The aim here is to find the biaxial strain in the (100) plane at which TaNb2VO8 (P2/m) has a volume per atom of 12.11 Å³, within 0.01 Å³. The volume per atom was calculated with MACE-MPA-0 in MACE. Runs could be performed only at -1.5, -1, -0.5 and 0 %.

Starting at 0 %, we obtain 12.15 Å³. Our value is too high. We know that stretching a crystal usually gives it more volume, so the next setting to try is -1 %, and it yields 12.05 Å³. The linear estimate based on the last two runs is about -0.40 %. At -0.5 %, the nearest setting available, the result is 12.10 Å³. That result lies within the tolerance, so the search stops after three runs.